# Which biaxial strain in the (001) plane gives Ba2MgWO6 (Fm-3m) the wanted birefringence

At which biaxial strain in the (001) plane does the birefringence of Ba2MgWO6 (Fm-3m) come to 0.005, within 0.001? This was answered with PBEsol calculations in VASP. Runs were possible only at -1.6, -0.8, 0, +0.8 and +1.6 %.

Run 1 was made at 0 % and gave 0.000. One run below the target left the direction open, so the next was made at -1.6 %. It gave 0.005. This was within the tolerance, and the search for 0.005 ended after two runs.